The task was to find the thickness of a film with (0001) faces that brought the band gap of BeF2 (P3_121) to 7.922 eV, within 0.006 eV. Calculations were done with r2SCAN in VASP. The available runs covered 7, 8.7, 10.4 and 12.2 Å and no other settings.

Starting at 8.7 Å, we obtained 8.009 eV. The result exceeded the target. To find the direction, a second run followed at 12.2 Å, which gave 7.924 eV. It was within the tolerance, so the search stopped there.